Candidates are drawn from 13 crystals of three elements, and for each in turn the formation energy is calculated with PBE+U in VASP. The aim is a value of -0.603 eV/atom, within 0.100 eV/atom. The following table gives, for each candidate, the volume per atom as found in earlier calculations.

| candidate | structure | volume per atom (Å³) |
|---|---|---|
| GdNi2B2 | C2/c | 12.39 |
| Cs2Mn3O4 | C2/c | 18.79 |
| SrMn7O12 | Im-3 | 10.69 |
| Gd8Mg3Co | P6_3mc | 28.91 |
| Ca3FeF8 | Cmcm | 15.35 |
| Gd6Ir6As17 | I-43m | 21.01 |
| TiVO3 | R3c | 10.85 |
| K2CoO2 | P2_1/c | 19.89 |
| EuGa3Ni2 | Cmcm | 17.15 |
| VFeO3 | R-3 | 10.57 |
| Eu5Ge5Pb | P-6m2 | 27.88 |
| K6Mn2O7 | P2_1/c | 19.09 |
| GdAlGa2 | R-3m | 19.88 |

The choice is guided by earlier results for crystals of three elements, in which a larger volume per atom is mostly accompanied by a higher formation energy. The first calculation, for K2CoO2, yields -1.454 eV/atom. The value lies below the target, so Gd6Ir6As17, whose volume per atom of 21.01 Å³ is larger, is calculated next, giving -0.587 eV/atom. After two runs, Gd6Ir6As17 gives -0.587 eV/atom, which is within tolerance.